# Setting pressure to reach a chosen lattice parameter a in Sr2TiSnO6 (Fm-3m)

For Sr2TiSnO6 (Fm-3m), the question is which pressure yields a lattice parameter a of 7.9932 Å, within 0.0050 Å. The answer is sought through MACE-MPA-0 calculations performed with MACE. The runs were restricted to 0, 1.5, 3, 4.5 and 6 GPa, and no other settings can be evaluated.

The run at 0 GPa returns 8.0408 Å. At this stage the result is too high. It is known that pressure usually shortens the lattice parameters. The search therefore moves to 1.5 GPa, where the value is 8.0152 Å. The straight line through the previous two results meets the target at about 2.8 GPa. Taking the nearest available setting, 3 GPa, the value obtained is 7.9909 Å. This meets the target within the tolerance. The search concludes after three runs.